Target: a longitudinal speed of sound of 5.58 km/s, within 0.10 km/s. Candidates: 14 crystals that contain silicon. Each is calculated in turn with PET-OMat-S in UPET. The table lists the mean nearest-neighbour distance of each candidate, taken from earlier calculations.

| candidate | mean nearest-neighbour distance (Å) |
|---|---|
| Si5C (P3m1) | 2.13 |
| Ru4Si3Ge (Pm) | 2.46 |
| Si4Pb (R3m) | 2.42 |
| VMo4Si2Ge (I4/mcm) | 2.53 |
| HfV2WSi4 (Pm) | 2.49 |
| Zr2TiPtSi4 (Pm) | 2.54 |
| LaZn3SiPb (P6_3/mmc) | 2.91 |
| ZrWSi2Ge2 (Amm2) | 2.74 |
| SiSn2 (P3m1) | 2.67 |
| Si2GeSn5 (I-42m) | 2.69 |
| WSiC2 (R3m) | 1.94 |
| Nb2MoSi6 (Immm) | 2.65 |
| CoCuSi4 (R-3m) | 2.33 |
| PdPtSi (P-43m) | 2.48 |

In earlier results for crystals that contain silicon, mean nearest-neighbour distance and longitudinal speed of sound mostly move in opposite directions. A candidate with a larger mean nearest-neighbour distance is therefore expected to have a lower longitudinal speed of sound.

First: Ru4Si3Ge. Result: 6.35 km/s. The last result is too high. A larger mean nearest-neighbour distance points to Zr2TiPtSi4 (2.54 Å), which gives 5.55 km/s. The result lies within the tolerance, so this is the crystal being sought.